Minimum direct gap of MoSeS (single layer) as a function of biaxial strain in its plane

Calculations with r2SCAN in GPAW 26.7.0 are used to identify the biaxial strain in its plane that brings the minimum direct gap of MoSeS (single layer) to 1.043 eV, within 0.030 eV. For this purpose, computations are limited to the values 0, +1.5, +3 and +6 %.

The starting point is +1.5 %, which gives 1.464 eV. As the value is too high and the direction of change is not yet known, a second run at +3 % is performed, with a result of 1.327 eV. A linear estimate based on the last two results places the target near +6.1 %. The run is therefore made at +6 %, the closest available setting, and yields 1.049 eV. This value lies within the tolerance, and the search concludes.